**Screening films with (11-20) faces that contain arsenic for a target ionisation energy**

We searched among 14 films with (11-20) faces that contain arsenic for one with an ionisation energy of 4.78 eV, within 0.06 eV, calculating the ionisation energy with PBEsol in VASP for one candidate at a time. The following table gives, for each candidate, the mean nearest-neighbour distance known from earlier calculations.

\begin{tabular}{lrrr}
\hline
candidate & crystal structure & film & mean nearest-neighbour distance (Å) \\
\hline
GaIn2As2P(11-20) & P3m1 & 4.2 Å & 2.454 \\
In5Sb3As2(11-20) & R3m & 6.7 Å & 2.727 \\
Al3Ga2As5(11-20) & R3m & 6.0 Å & 2.445 \\
Al3AsP2(11-20) & P3m1 & 9.8 Å & 2.360 \\
Ga3In2SbAs4(11-20) & R3m & 6.3 Å & 2.502 \\
GaIn2SbAs2(11-20) & P3m1 & 6.5 Å & 2.589 \\
AlGaAsP(11-20) & – & 8 Å, As at the surface & 2.354 \\
InAs(11-20) & wurtzite & 6.4 Å & 2.624 \\
EuZn2AsP(11-20) & P3m1 & 4.1 Å & 2.489 \\
KSn2AsBr2(11-20) & P-6m2 & 8.3 Å & 2.917 \\
CdAs2O6(11-20) & P-31m & 4.9 Å & 1.799 \\
Ga2In3Sb2As3(11-20) & R3m & 6.5 Å & 2.584 \\
Al2In3As3P2(11-20) & R3m & 6.2 Å & 2.456 \\
Ga4InAs2P3(11-20) & R3m & 7.9 Å & 2.373 \\
\hline
\end{tabular}

Among films with (11-20) faces that contain arsenic, earlier results indicate that a larger mean nearest-neighbour distance is mostly accompanied by a lower ionisation energy. This relation was used to select the next candidate.

We began with CdAs2O6(11-20), for which the calculation yields 7.73 eV. This is above the target, so we turned to a crystal with a larger mean nearest-neighbour distance, namely GaIn2SbAs2(11-20) (2.589 Å), which gives 4.89 eV. Going by a linear estimate through the last two results, the target lies at a mean nearest-neighbour distance near 2.620 Å. Among the remaining crystals, InAs(11-20) is closest with 2.624 Å, and it gives 5.25 eV. The value for InAs(11-20) departs further from the target, against the expected trend, so the mean nearest-neighbour distance evidently does not determine the outcome on its own. We nevertheless continued the search. As the value lies above the target, the search continued with In5Sb3As2(11-20), which has a larger mean nearest-neighbour distance of 2.727 Å and gives 4.73 eV. With agreement within the tolerance, this crystal is the one sought, found after four runs.